Target for this search: a band gap of 0.741 eV for ZnCd2Te3 (Cmc2_1), within 0.008 eV, set by choosing the biaxial strain in the (010) plane. The runs are done with PBEsol in GPAW. For now, the runs are limited to the settings -1, 0, +1 and +2 %.

Starting at 0 %, the calculation gives 0.785 eV. As the value is above the target and the direction is not yet known, a run at −1 % follows. The result is 0.802 eV. A straight line through the last two runs reaches the target at about +2.6 %. The nearest available setting is +2 %, which gives 0.640 eV. The results at 0 % and +2 % lie on either side of the target. A run at +1 %, between them, gives 0.740 eV. That is close enough to 0.741 eV, and the search stops after four runs.